Finding the biaxial strain in the (100) plane at which NiPt (P4/mmm) reaches a target mean nearest-neighbour distance

Our aim is to find the biaxial strain in the (100) plane at which NiPt (P4/mmm) has a mean nearest-neighbour distance of 2.6026 Å, within 0.0020 Å. To this end we carry out a series of PBEsol calculations in Quantum ESPRESSO. The calculations, however, can be carried out only at -1.2, 0, +1.2 and +2.4 %, so any answer has to come from among these settings.

At +2.4 %, the first calculation gives a value of 2.6309 Å.

So far the result is too high. Physics tells us that stretching a crystal usually moves its atoms apart, and following that hint we move to +1.2 %, where the value comes out at 2.6204 Å.

By a linear estimate from the last two runs, the target should lie at about -0.8 %. The run at -1.2 %, the nearest setting available, gives 2.5890 Å.

Fitting a straight line to the last two points, we expect the target at about -0.2 %, so the next run is at 0 %, the nearest available setting. It yields 2.6038 Å.

Since this is within the tolerance of the target, the search ends at this point.